Finding the share of Ti replaced by Nb that gives Ti3Co4Ag (C2/m) the lattice parameter c I want

To find the share of Ti replaced by Nb at which Ti3Co4Ag (C2/m) has a lattice parameter c of 7.440 Å (within 0.006 Å), I ran a series of PET-OMat-S calculations with UPET. Runs are only possible at 0, 33.3, 66.7, 83.3 and 100 %, so the answer has to come from one of those settings.

The first run, at 0 %, gives 7.317 Å. The first run used the setting at the very end of the range, and its result was too low, so the search continued with the settings on the only side left, beginning with 66.7 %. It gave 7.380 Å.

Since the value moved the right way but fell short, 100 % comes next and gives 7.441 Å. That falls within the tolerance, so no further runs are needed. Between the runs, an interpolation puts the exact value of 7.440 Å at roughly 99.5 %.